The volume per atom of GeTe (R3m) was to be brought to 27.266 Å³, within 0.040 Å³, by choosing the biaxial strain in the (0001) plane. Each run used r2SCAN in GPAW 26.7.0. Runs were possible only at -2.4, -1.2, 0, +1.2 and +2.4 %.

Run 1 was made at 0 % and gave 27.635 Å³. The last value came out too high. As stretching a crystal usually gives it more volume, the appropriate side was clear, and -2.4 % produced 27.132 Å³.

A straight line through the two latest runs gave about -1.8 % for the target, so the next run was at -1.2 %, the closest available. It gave 27.353 Å³. No setting met the tolerance. The target of 27.266 Å³ lay between the results for -2.4 % and -1.2 %, two neighbouring settings, but neither result came within the tolerance. The closest was -1.2 %, at 27.353 Å³. A linear interpolation between the two results reached the target at about -1.7 %.